### Searching crystals that contain aluminium for a crystal with the formation energy I need

Here 9 crystals that contain aluminium are screened for a formation energy of −0.3705 eV/atom, with a tolerance of 0.0700 eV/atom, by calculating one candidate after the other with PBEsol in VASP.

For each candidate, the volume per atom is known from previous calculations and is shown below.

```
candidate      structure  volume per atom (Å³)
AlGaInP3            P3m1                21.925
Al2GaIn5Sb2P6         Pm                25.441
AlFePdRh            Pmmm                13.361
Al6SbAs5              Cm                23.904
AlAgS2               R3m                17.978
AlCuIr              Fmmm                13.600
Y2VAlO7               Cm                13.928
AlCuO2            Pna2_1                10.909
Al4CoNiRh2        P4/mmm                12.427
```

Since earlier results for crystals that contain aluminium show that a larger volume per atom mostly comes with a higher formation energy, that relation is used to decide which candidate to try. The first candidate is Y2VAlO7, and its formation energy comes out at −3.1940 eV/atom. As the result lies below the target, the search continues with Al2GaIn5Sb2P6, where the volume per atom is larger at 25.441 Å³, and obtains −0.1871 eV/atom. The last two results, joined by a straight line, suggest a volume per atom of about 24.739 Å³. That makes Al6SbAs5 the next choice, with 23.904 Å³, and it returns −0.3591 eV/atom. That matches the target of −0.3705 eV/atom, and the search ends after three runs.